# The biaxial strain in the (0001) plane that gives WMoN2 (P-3m1) a chosen volume per atom

The task is to find a biaxial strain in the (0001) plane for WMoN2 (P-3m1). At that biaxial strain in the (0001) plane, the volume per atom should be 10.23 Å³, within 0.01 Å³. Calculations with SevenNet-l3i5 in SevenNet 0.13.0 answer this. The settings at which a calculation may be performed are restricted to -1.5, -1, -0.5 and 0 %.

A first calculation at 0 % gives 10.30 Å³. So far the result was too high. It is known that stretching a crystal usually gives it more volume. That pointed to -0.5 % as the next setting. The run gave 10.23 Å³. The target is 10.23 Å³, and this is within the tolerance. We stop here.